# Reaching a chosen maximum zone-centre phonon frequency without LO shift in AgCl (rock salt) by adjusting pressure

At which pressure does the maximum zone-centre phonon frequency without LO shift of AgCl (rock salt) reach 168.87 cm⁻¹, within 3.00 cm⁻¹? To answer this, calculations with PET-MAD-S 1.6 in UPET are run at several settings. A run is possible at each of 0, 2, 4, 6 and 8 GPa, and these are the only settings we can use.

We begin at 0 GPa, where the calculation yields 118.08 cm⁻¹. With the first setting at the end of the range giving a value that is too low, there is only one direction left in which to look. The search therefore continues with 4 GPa, which yields 146.73 cm⁻¹. If the last two results are joined by a straight line, the target falls at about 7.1 GPa. The closest setting on offer is 8 GPa, which gives 169.67 cm⁻¹. This lies within the tolerance of the target, so the search ends here.